Which of 13 crystals of space group P6/mmm has a shear modulus of 233.7 GPa, within 5.0 GPa? We calculate the shear modulus one candidate at a time with PET-OMat-S in UPET.

Here is the formation energy of each candidate, taken from earlier calculations.

```
candidate  formation energy (eV/atom)
ScZn3C2                         0.700
ZrTi3B8                        -0.998
In2Ni3Au                       -0.050
LiCu2                           0.008
TaFe6Si6                       -0.407
Li2Zn                          -0.145
LaYGa4Rh6                      -0.782
TbYZn4                         -0.403
Fe3Ge2Pb                        0.044
LaCu2                          -0.227
Mg2CrB6                        -0.190
FeNiGe2                        -0.177
CaHfPt10                       -0.452
```

In crystals of space group P6/mmm, a lower shear modulus mostly goes with a higher formation energy, according to earlier results. This guides the search.

We start with LiCu2, which gives 17.8 GPa. Since the result is too low, the next candidate has a lower formation energy: ZrTi3B8, at -0.998 eV/atom, giving 232.9 GPa. The result meets the target of 233.7 GPa, so this is our crystal.